This search looks for the biaxial strain in the (0001) plane that gives Ti8C5 (R-3m) a volume per atom of 12.318 Å³, within 0.010 Å³. All runs use PET-OMAD-S in UPET. Calculations can be done for 0, +0.5, +1 and +1.5 % and for no other settings.

At 0 %, the first calculation gives 12.058 Å³. The value so far is too low. It is known that stretching a crystal usually gives it more volume. So the next setting is +1 %. It gives 12.212 Å³. A straight line through the last two runs reaches the target at about +1.69 %. The nearest available setting is +1.5 %. It gives 12.315 Å³. The target was 12.318 Å³. This result is within the tolerance. No further runs are needed.